## Screening crystals that contain gallium for a target value of volume per atom

The question here is which of 10 crystals that contain gallium has a volume per atom of 33.9 Å³, within 0.8 Å³. The volume per atom is calculated with MACE-MPA-0 in MACE, for one candidate at a time. The mean atomic mass is already known for every candidate and is listed in the table below.

```
candidate           mean atomic mass (u)
GaIn2Sb2As (P3m1)                    103
TaGaGeC (P3m1)                        84
Sc2GaInN4 (P4/mmm)                    41
GaBi2SbTe6 (Cm)                      138
GaCd2AgO4 (Ama2)                      58
GaIn3SbAs3 (R3m)                      95
InGaZnO4 (Imma)                       45
ScGaN2 (P-3m1)                        36
Nb2Al5Ga (C222)                       49
TiGa2 (P6/mmm)                        62
```

Earlier results for crystals that contain gallium show that those with a higher mean atomic mass mostly have a larger volume per atom as well, and this guides the choice among the candidates.

A first calculation, for ScGaN2, gives 10.6 Å³. Being too low, this points towards a higher mean atomic mass. The candidate GaBi2SbTe6, with a mean atomic mass of 138 u, gives 33.9 Å³. The value lies within the tolerance, so this is the crystal the search was meant to find.